Finding the pressure that gives AlCo (CsCl type) the wanted shear modulus

The goal is a shear modulus of 136.35 GPa for AlCo (CsCl type), with a tolerance of 1.00 GPa, and the setting we vary is the pressure. Each run is a PBEsol calculation in Quantum ESPRESSO 7.5. We can only run the calculation at a fixed set of settings, namely 0, 3, 6, 9 and 12 GPa.

So first we try 0 GPa. That gives 119.42 GPa.

So the opening run was at the edge of the range, and it gave too low a value. There is no room to go further out, which means every remaining candidate is on one side. We take 3 GPa next and get 125.05 GPa.

A linear estimate from the last two points puts the target near 9.0 GPa. So we go to 9 GPa, the closest available setting, and get 136.22 GPa.

So the result falls within the tolerance, and the search is finished after three runs.